For Au3Pt2 (R-3m), the question is which biaxial strain in the (0001) plane gives an in-plane stress of −7.89 GPa, within 0.60 GPa. Calculations with PBEsol, run in SIESTA, are used to answer it. Keep in mind that runs exist only for -2, -1, +1 and +2 %, so the answer must be one of these settings.

The first run, at +1 %, gives 2.51 GPa. Because more stretching needs more tensile stress, a result that is too high tells us which side to search on. The next run uses −2 % and gives −7.93 GPa.

That result is close enough to the target of −7.89 GPa, and no further runs are needed. An interpolation between the runs puts the exact value of −7.89 GPa at about −1.99 %.